**Target minimum direct gap: a search over sheets that contain sulfur**

We searched 16 sheets that contain sulfur for a minimum direct gap of 2.39 eV within 0.05 eV, calculating one candidate at a time with r2SCAN+D3(BJ) in VASP 6.6.1. Below are the mean nearest-neighbour distances of the candidates, as found in earlier calculations.

```
candidate,form,mean nearest-neighbour distance (Å)
SiS2,4 layers,2.14
In4TeSe2S,single layer,2.63
ZrS2,single layer,2.57
Mo2TeSe2S,2 layers,2.49
Bi2S3,2 layers,2.77
ZrSn2Se3S3,single layer,2.60
Hf4Se3S5,2 layers,2.56
HfPt2S6,single layer,2.42
GaInSeS,"parallel, Se over a hollow",2.49
Bi2Sb2Te5S,2 layers,2.94
HfSn3S8,single layer,2.56
W3MoSeS7,2 layers,2.41
Sb2S2O,single layer,2.27
ZrHf2Se5S,single layer,2.62
ZrS3,single layer,2.33
SnS2,"parallel, S over Sn",2.57
```

Earlier results for sheets that contain sulfur show that those with a larger mean nearest-neighbour distance mostly have a smaller minimum direct gap, which guides the choice.

First up is ZrS3: 1.54 eV. Since the value is too low, we pick SiS2 with its smaller mean nearest-neighbour distance (2.14 Å) and obtain 2.38 eV. The target, 2.39 eV, is met within tolerance, so the search ends with this crystal after two runs.